### Screening crystals of space group Fm-3m that contain oxygen for a set value of volume per atom

This search runs through 10 crystals of space group Fm-3m that contain oxygen to find a volume per atom of 13.264 Å³, allowing 0.200 Å³. Calculations with PBEsol in VASP are done for one crystal at a time.

The candidates and their known mean atomic masses are listed here.

<table>
<tr><th>candidate</th><th>mean atomic mass (u)</th></tr>
<tr><td>Sr2VGaO6</td><td>39</td></tr>
<tr><td>CaTi2GeO6</td><td>30</td></tr>
<tr><td>LaNbSn2O6</td><td>57</td></tr>
<tr><td>La2TiCoO6</td><td>48</td></tr>
<tr><td>Sr2VAlO6</td><td>35</td></tr>
<tr><td>NaScTi2O6</td><td>26</td></tr>
<tr><td>RbPb2IO6</td><td>72</td></tr>
<tr><td>RuPb2BiO6</td><td>82</td></tr>
<tr><td>RbW2O6</td><td>61</td></tr>
<tr><td>CaWPb2O6</td><td>73</td></tr>
</table>

Earlier results for crystals of space group Fm-3m that contain oxygen show that those with a higher mean atomic mass mostly have a larger volume per atom. This guides the choice. The search starts with RbPb2IO6, which gives 16.090 Å³. Since the value is too high, the search moves to a lower mean atomic mass. La2TiCoO6, with 48 u, gives 11.370 Å³. A straight line through the two most recent points reaches the target at a mean atomic mass of roughly 58 u. The nearest candidate left is LaNbSn2O6, at 57 u, and its result is 15.615 Å³. The search ends without a match. From the results so far and the rule guiding the search, the wanted crystal should have a mean atomic mass between 48 u and 57 u. None of the untried candidates falls in that interval. The closest result was that of La2TiCoO6, at 11.370 Å³.